For Ba3SrSi8 (R32), we look for the biaxial strain in the (11-20) plane that gives a density of 4.143 g/cm³ within 0.009 g/cm³, using PBEsol calculations in VASP. The setup permits runs at -1.6, -0.8, 0, +0.8 and +1.6 %. No intermediate or further settings enter the calculation.

We begin with a run at −1.6 %. It gives 4.241 g/cm³.

The current value is too high. Since stretching a crystal usually lowers its density, the search moves to −0.8 %, which gives 4.194 g/cm³.

A linear estimate from the last two runs places the target near +0.07 %. We run at 0 %, the closest setting available, and obtain 4.146 g/cm³.

That meets the tolerance, so no further run is needed.

The following table records each run in the sequence in which it takes place.

```json
[
  {"strain (%)": -1.6, "density (g/cm³)": 4.241},
  {"strain (%)": -0.8, "density (g/cm³)": 4.194},
  {"strain (%)": 0, "density (g/cm³)": 4.146}
]
```